# Locating the biaxial strain in the (0001) plane that yields a desired mean nearest-neighbour distance for Ba2LaSbO6 (R-3)

We determine the biaxial strain in the (0001) plane at which Ba2LaSbO6 (R-3) attains a mean nearest-neighbour distance of 2.1764 Å to within 0.0020 Å, using r2SCAN in the unnamed plane-wave code. Runs can be carried out only at -2, -1, 0, +1 and +2 %, with no intermediate settings.

A first calculation at 0 % returns 2.1917 Å.

-2 % is chosen next because the value is too high and stretching a crystal usually moves its atoms apart. This run gives 2.1751 Å. No further adjustment is required, as this result meets the tolerance.